### Finding the biaxial strain in its plane at which GeSnSe2 (single layer) reaches a target effective hole mass

To determine at which biaxial strain in its plane the effective hole mass of GeSnSe2 (single layer) comes to 0.24 mₑ (within 0.02 mₑ), we performed a series of PBEsol calculations with GPAW 26.7.0. Runs can be carried out only at 0, +1, +2 and +4 %, with no intermediate settings.

At 0 %, the initial run returns 0.14 mₑ. With the first run placed at one end of the range of settings and its result too low, all remaining candidates lie on a single side. Among them, +1 % comes next, and it gives 0.16 mₑ.

The linear estimate based on the last two runs is about +5.0 %, and the closest setting that can be used, +4 %, gives 0.31 mₑ. A straight line through the last two runs reaches the target at about +2.6 %. The nearest available setting is +2 %, which gives 0.20 mₑ. Although the target of 0.24 mₑ falls between the results for +2 % and +4 %, which are neighbours among the available settings, neither lies within the tolerance. We therefore report +2 % as the closest setting, with 0.20 mₑ. A straight line through the two results crosses the target at about +2.7 %.